Using PBEsol in GPAW, I searched for the biaxial strain in its plane that gives ZrSnN2Cl2 (single layer) an electron affinity of 5.746 eV, within 0.007 eV. I could only run the calculations at -2, -1, 0, +1 and +2 %.

The first run, at -2 %, gives 5.559 eV. The first run uses the setting at one end of the range and gives a value that is too low. Only settings on one side remain, so -1 % comes next. It gives 5.629 eV. Drawing a straight line through the last two results, I expect the target at about +0.7 %. At +1 %, the nearest setting, I get 5.724 eV. The direction was right, the step too small. At +2 %, further on, I get 5.758 eV. The closest result I obtained is 5.758 eV, for +2 %. It is not within the tolerance of the target. The neighbouring settings +1 % and +2 % bracket 5.746 eV, and a straight line between their results crosses it at about +1.6 %.